Runs with r2SCAN in VASP determine at which share of As replaced by Sb the lattice parameter b of GaAl3As4 (Amm2) comes to 8.22 Å, within 0.04 Å. Results can be obtained for 0, 25, 50, 75 and 100 %, but not for intermediate or other settings.

Starting at 100 %, the result is 8.73 Å. With the value of the first run too high at the extreme setting, the search can proceed in one direction only. It continues with 50 %, giving 8.38 Å. A linear estimate from the last two runs gives about 27 %. The closest setting available is 25 %, which yields 8.22 Å. This satisfies the target within tolerance, and the search ends.